The aim is to identify which of 13 crystals that contain tin has a minimum direct gap of 1.056 eV, to within 0.080 eV. The minimum direct gap is calculated with LDA in PySCF 2.15.1, one candidate at a time. Prior to these calculations, the crystal structures were relaxed with PBE. Values of the mean atomic mass, available beforehand for every candidate, are collected in the table below.

```
candidate,mean atomic mass (u)
Sn2SeS (Pmn2_1),87
SnO2 (Fd-3m),50
SnO2 (rutile),50
GeSnO4 (Cmmm),43
K2SnCl6 (Fm-3m),46
Si7SnC8 (P3m1),26
TiSnPb2O6 (P4/mmm),68
SnSeS (Imma),77
HfAl2SnO6 (P4/mmm),45
Sr2ZrSnO6 (P4/mmm),48
SrCaSn2O6 (P4/mmm),46
GeSn4Te4Se (R3m),114
SnC (P6_3mc),65
```

In selecting candidates, use is made of the observation, based on earlier results for crystals that contain tin, that a higher mean atomic mass is mostly associated with a smaller minimum direct gap. As the first candidate, GeSn4Te4Se is calculated, yielding a minimum direct gap of 0.368 eV. Since the result falls short of the target, the next candidate is chosen with a lower mean atomic mass. This is SnSeS, with a mean atomic mass of 77 u, and its calculation yields 0.296 eV. With SnSeS, the result diverged from the target in spite of the rule of thumb, which suggests that more than the mean atomic mass is involved. To raise the result, a candidate with a lower mean atomic mass is selected, namely SnO2 (Fd-3m) (50 u). It yields 1.047 eV. The result matches the target of 1.056 eV within the tolerance, so this crystal is identified as the one sought.